**The mean nearest-neighbour distance of In2SeS (single layer) as a function of biaxial strain in its plane: locating the target**

For In2SeS (single layer), we are looking for the biaxial strain in its plane that gives a mean nearest-neighbour distance of 2.5975 Å within 0.0007 Å. Each run is a PBE+D4 calculation in VASP. The available settings are 0, +0.5, +1 and +1.5 %, and nothing in between can be run.

At +1.5 %, the starting point, the result is 2.6117 Å. So far the result is too high. Since stretching a crystal usually moves its atoms apart, we moved to +1 % next, and that gave 2.6068 Å. The linear estimate from the two most recent runs is about +0.05 %, so we went to the nearest available setting, 0 %. That gives 2.5972 Å. This is close enough to the target of 2.5975 Å, and we stop after three runs.